Which of 8 crystals of four elements has a longitudinal speed of sound of 4.7 km/s, within 0.1 km/s? The longitudinal speed of sound is calculated with PET-MAD-S 1.6 in UPET, one candidate at a time.

Earlier calculations provide the mean nearest-neighbour distance for all candidates, as shown here.

| candidate | structure | mean nearest-neighbour distance (Å) |
|---|---|---|
| SiGe6Sn4C | Cm | 2.31 |
| Cs2AgAsCl6 | Fm-3m | 2.77 |
| GaIn2SbAs2 | I-4m2 | 2.61 |
| In2Ag2SeS3 | C2 | 2.51 |
| LaScAlN3 | P3m1 | 2.26 |
| Hf2VCN2 | Immm | 2.20 |
| HfTiNb2N4 | Pmm2 | 2.16 |
| Cs2Rb2Se3S3 | Cm | 2.72 |

In earlier results for crystals of four elements, those whose mean nearest-neighbour distance is larger mostly have a lower longitudinal speed of sound. The selection follows this rule, restricted to crystals of four elements.

In2Ag2SeS3 comes first and gives 3.6 km/s. The next candidate, SiGe6Sn4C, has a smaller mean nearest-neighbour distance of 2.31 Å and gives 4.5 km/s. The last two results, joined by a straight line, point to a mean nearest-neighbour distance of about 2.27 Å. Of the remaining crystals, LaScAlN3 (2.26 Å) is nearest, with 7.0 km/s. Search result: none. The expected mean nearest-neighbour distance lies between 2.26 Å and 2.31 Å, according to the search rule and the values computed so far. None of the untried candidates has a mean nearest-neighbour distance in this range. The closest value, 4.5 km/s, belongs to SiGe6Sn4C.